I ask which of 13 crystals of space group P3m1 has a phonon-limited resistivity at 300 K of 62 μΩ cm, within 1 μΩ cm, and calculate the phonon-limited resistivity at 300 K for one candidate at a time with PBEsol in the unnamed plane-wave code. For each candidate, the table gives its Drude plasma energy from earlier calculations.

| candidate | Drude plasma energy (eV) |
|---|---|
| Ta3WC2 | 4.605 |
| AlGa2AsN2 | 3.416 |
| TaNbGe | 4.755 |
| ZrHf2CN2 | 6.980 |
| InNiAuSn | 6.947 |
| In2Ni2Au | 5.640 |
| TaVC | 2.582 |
| WMoSiGe | 3.596 |
| PdTeSe | 5.316 |
| Al3CoRh | 5.148 |
| AlCuPt2 | 5.605 |
| AlNiCu | 5.921 |
| AgIrRuMo | 6.124 |

The choice is guided by a trend seen earlier for crystals of space group P3m1. Where the Drude plasma energy is higher, the phonon-limited resistivity at 300 K is mostly lower. I start with Al3CoRh and obtain 19 μΩ cm. The result stays under the target, so the next candidate should have a lower Drude plasma energy. For AlGa2AsN2, with 3.416 eV, I get 62 μΩ cm. So this is the crystal the search was meant to find.